At what thickness of a film with (110) faces does Na2Se (antifluorite) have a band gap of 2.022 eV, within 0.010 eV? PBE runs in FLEUR MaX-R8.1 are used to find out. At 4.8, 9.7, 14.5 and 19.4 Å a run is possible, and at no other setting.

A first calculation at 19.4 Å returns 1.925 eV.

Already at an end of the range, the first run gave a value that is too low. That leaves settings on one side only. Next is 14.5 Å, which gives 1.952 eV.

Going the same way, the search continues at 9.7 Å. Result: 2.027 eV.

That is within the tolerance of the target, so the search ends.

Listed here in chronological order are all the runs just described.

| thickness (Å) | band gap (eV) |
|---|---|
| 19.4 | 1.925 |
| 14.5 | 1.952 |
| 9.7 | 2.027 |